A target static permittivity among crystals of space group P4/mmm that contain fluorine

Let's find which of 9 crystals of space group P4/mmm that contain fluorine reaches a static permittivity of 8.3, within 0.4. The static permittivity of each candidate comes from PBEsol in VASP, one at a time. Earlier calculations give us the minimum direct gap for each candidate. They are collected here:

```
candidate	minimum direct gap (eV)
K2HF	3.9
SrCdF4	4.1
CaMgF4	6.3
SrZnF4	4.1
SrPbF4	4.8
Rb2MgZnF6	5.8
YHF2	4.0
Na2CaOF2	2.2
K2PdF4	1.4
```

The choice is guided by earlier results for crystals of space group P4/mmm that contain fluorine, in which a larger minimum direct gap mostly came with a higher static permittivity.

The first candidate is YHF2, which gives 7.3.

We're under the target, so the next candidate should have a larger minimum direct gap. SrCdF4 has 4.1 eV, and it comes out at 8.1.

This is close enough to the target of 8.3, so the search can stop with this crystal.